Selection of a crystal by band gap among crystals that contain sulfur

The task is to find which of 10 crystals that contain sulfur has a band gap of 0.67 eV, within 0.10 eV. The band gap is calculated for one candidate at a time with r2SCAN in VASP.

Values of formation energy for each candidate, from earlier calculations, are listed below.

| candidate | structure | formation energy (eV/atom) |
|---|---|---|
| BeAg2GeS4 | I-42m | -0.490 |
| Mg3Cu3SeS5 | P3m1 | -0.869 |
| CdZnS2 | Ima2 | -0.862 |
| Cu2AgSbS4 | I-42m | -0.276 |
| Sc4Cu4Se7S | Imm2 | -1.171 |
| AlGaAg2S4 | I-42m | -0.745 |
| Sn2Se3S | R-3m | -0.434 |
| Y2S3 | P-3m1 | -2.305 |
| Mg2CdSe2S | Imm2 | -1.268 |
| Mg3Zn3Cd2S8 | Cmm2 | -1.175 |

In earlier results for crystals that contain sulfur, formation energy and band gap mostly change in opposite directions. Candidates are chosen accordingly. The first candidate is Sc4Cu4Se7S. Its band gap comes out as 1.37 eV. Above target. Next is AlGaAg2S4, with a higher formation energy (-0.745 eV/atom). Result: 1.55 eV. The result for AlGaAg2S4 moved away from the target, contrary to the rule of thumb, so the formation energy is not the only factor. The search continues. Since the value is above the target, Cu2AgSbS4 is chosen next for its higher formation energy of -0.276 eV/atom. It yields 0.00 eV. From a straight line through the two most recent results, the target lies at a formation energy of about -0.479 eV/atom. The next run is therefore BeAg2GeS4 (formation energy -0.490 eV/atom), giving 1.12 eV. Fitting a straight line to the last two points, the target corresponds to a formation energy near -0.404 eV/atom. Sn2Se3S, at -0.434 eV/atom, is the nearest candidate left and yields 0.66 eV. The crystal therefore matches the target, and no further candidates are needed.